The task is to pick out, from 9 crystals of the CsCl type that contain lithium, a crystal whose Young's modulus is 6 GPa within 1 GPa. Each candidate is calculated in turn with PBEsol, using VASP. The table below lists the volume per atom for each candidate, taken from earlier calculations.

```json
[
  {"candidate": "LiTl", "volume per atom (Å³)": 19.971},
  {"candidate": "LiMg", "volume per atom (Å³)": 19.865},
  {"candidate": "SrLi", "volume per atom (Å³)": 36.705},
  {"candidate": "KLi", "volume per atom (Å³)": 44.543},
  {"candidate": "LiLa", "volume per atom (Å³)": 27.667},
  {"candidate": "BaLi", "volume per atom (Å³)": 40.530},
  {"candidate": "LiZr", "volume per atom (Å³)": 18.317},
  {"candidate": "LiGd", "volume per atom (Å³)": 25.030},
  {"candidate": "LiSc", "volume per atom (Å³)": 20.537}
]
```

Earlier results for crystals of the CsCl type that contain lithium show that those with a larger volume per atom mostly have a lower Young's modulus, so I used that to guide the choice. Starting with LiMg, the result was 43 GPa. The result lies above the target. The next candidate was BaLi, with a larger volume per atom of 40.530 Å³, and it gave 18 GPa. That is too high, so the next candidate has a larger volume per atom: KLi, with 44.543 Å³. It gave 6 GPa. Since that is close enough to 6 GPa, this crystal is the one the search was meant to find, and the search ends after three runs.